For MnNiRhSn (F-43m), the question is which pressure gives a mean nearest-neighbour distance of 2.62 Å, to within 0.01 Å. It is answered with PBEsol calculations in VASP. No settings other than 0, 5, 10, 15 and 20 GPa are available for calculation.

The first run, at 0 GPa, gives 2.64 Å. 5 GPa is chosen next because the value is too high and pressure usually brings the atoms closer together. It gives 2.62 Å. The result is close enough to the target, and no further runs are needed.